Which pressure gives AlB2As3 (P-6m2) a mean nearest-neighbour distance of 2.093 Å, to within 0.001 Å? Calculations with PBE+D3(BJ) in GPAW 26.7.0 are used to find out. Consider only 0, 0.5, 1 and 2 GPa, since runs at any other setting are not possible here.

The run at 2 GPa returns 2.084 Å. With the value too low, the next setting is chosen on the side indicated by the fact that pressure usually brings the atoms closer together. This is 1 GPa, and the result is 2.090 Å. From the last two runs, a linear estimate gives 0.50 GPa. The run at the nearest setting, 0.5 GPa, yields 2.093 Å. The result is within the tolerance of the target value, so no further run is needed. The search took three runs.